# Finding the biaxial strain in the (0001) plane that gives LiCuBi2S6 (R3) a target volume per atom

Calculations with MACE-MPA-0 in MACE 0.3.16 are used to find out at which biaxial strain in the (0001) plane the volume per atom of LiCuBi2S6 (R3) equals 21.94 Å³, to within 0.03 Å³. No run can be made at settings other than -1.2, 0, +1.2 and +2.4 %.

The search starts at 0 %, where the result is 21.72 Å³.

The current result is too low. Since stretching a crystal usually gives it more volume, the next setting is chosen on the side that corrects this, which is +2.4 %. It gives 22.13 Å³.

A linear estimate from the last two results places the target near +1.3 %. The next run is therefore at +1.2 %, the closest setting available, and it gives 21.93 Å³.

This meets the target: at +1.2 %, the result is 21.93 Å³. In total, three runs were needed.